The question is at which strain along [0001] under uniaxial stress the transverse strain of AuPt (WC type) reaches 0.30 %, to within 0.03 %. Calculations with GPAW at the r2SCAN level are used to answer it. Calculations are, however, available only at -1, -0.5, +0.5 and +1 %, so the answer must be drawn from these settings alone.

Starting at +1 %, one obtains -0.29 %. Because a crystal that is stretched in one direction usually shrinks across it, a value that is too low indicates which side of the range to explore. The next run, at -0.5 %, yields 0.16 %. Taking the last two results to lie on a straight line gives an estimate of about -0.97 %, and the run is made at the nearest available setting, -1 %. It gives 0.32 %. As this is within the tolerance of the target, the search is complete, having required three runs in all.